### Crystals of two elements screened by longitudinal speed of sound

The aim was to find which of 9 crystals of two elements had a longitudinal speed of sound of 6.5 km/s, within 0.1 km/s. The longitudinal speed of sound was calculated for one candidate at a time with r2SCAN+rVV10 in the unnamed code.

Earlier calculations had already given the mean nearest-neighbour distance for every candidate, as shown in the following table.

| candidate | structure | mean nearest-neighbour distance (Å) |
|---|---|---|
| NbCo2 | cubic Laves | 2.49 |
| FeCo3 | Cu3Au type | 2.49 |
| LaPd5 | P6/mmm | 2.74 |
| TiCo | CsCl type | 2.58 |
| AlRh | CsCl type | 2.57 |
| TaSe2 | Pa-3 | 2.60 |
| Co3W | Cu3Au type | 2.51 |
| VB2 | P6_3/mmc | 1.87 |
| In2S3 | R-3c | 2.56 |

The choice of the next candidate was guided by earlier results for crystals of two elements: in these, a larger mean nearest-neighbour distance was mostly found together with a lower longitudinal speed of sound.

The search began with AlRh, whose longitudinal speed of sound came out as 6.7 km/s.

Being too high, this pointed to a crystal with a larger mean nearest-neighbour distance. The choice was TaSe2, with 2.60 Å, and it gave 4.4 km/s.

Being too low, this pointed to a crystal with a smaller mean nearest-neighbour distance. The choice was TiCo, with 2.58 Å, and it gave 6.5 km/s.

This was the crystal that had been looked for, and the search ended after three runs.